**Finding the biaxial strain in the (0001) plane that gives LuAl2BiO6 (R3) the wanted density**

We looked for the biaxial strain in the (0001) plane at which the density of LuAl2BiO6 (R3) comes to 8.43 g/cm³, give or take 0.03 g/cm³. All runs were done with PBE in VASP 6.6.1. Runs exist for -2.4, -1.2, 0, +1.2 and +2.4 % and for no other settings.

The search begins at 0 %, with a result of 8.15 g/cm³.

So far the result is too low. We know that stretching a crystal usually lowers its density, so the search moves to -1.2 %. That run gives 8.29 g/cm³.

Going by a straight line through the last two runs, the target should be at about -2.4 %. Running at the nearest setting, -2.4 %, gives 8.43 g/cm³.

This is close enough to the target of 8.43 g/cm³, and the search ends after three runs.